**Searching crystals of space group P-3c1 for a given elastic constant C11**

I look for an elastic constant C11 of 98 GPa, within 1 GPa, among 8 crystals of space group P-3c1. The calculations are done with MACE-MPA-0 in MACE, one crystal at a time. For each candidate the mean nearest-neighbour distance is already available from earlier calculations. I list them here.

| candidate | mean nearest-neighbour distance (Å) |
|---|---|
| CaSc2Si2O8 | 1.749 |
| Mg4Ta2Se9 | 2.600 |
| CaGa2Si2O8 | 1.723 |
| Mg4Ta2S9 | 2.447 |
| MgSc2Si2O8 | 1.727 |
| Sc2CdSi2O8 | 1.745 |
| BaSc2Si2O8 | 1.778 |
| CaIn2Si2O8 | 1.757 |

Earlier results tell me that, for crystals of space group P-3c1, the elastic constant C11 mostly goes down when the mean nearest-neighbour distance goes up. This guides which candidate I try next.

The first candidate is CaGa2Si2O8. It gives 162 GPa. That is too high, so I turn to a crystal with a larger mean nearest-neighbour distance: Mg4Ta2Se9, at 2.600 Å. It gives 80 GPa. From a linear estimate based on the last two results, the target should lie near a mean nearest-neighbour distance of 2.407 Å. The closest remaining candidate is Mg4Ta2S9 (2.447 Å). It gives 98 GPa. The result lies within the tolerance of the target, which makes this the crystal I wanted.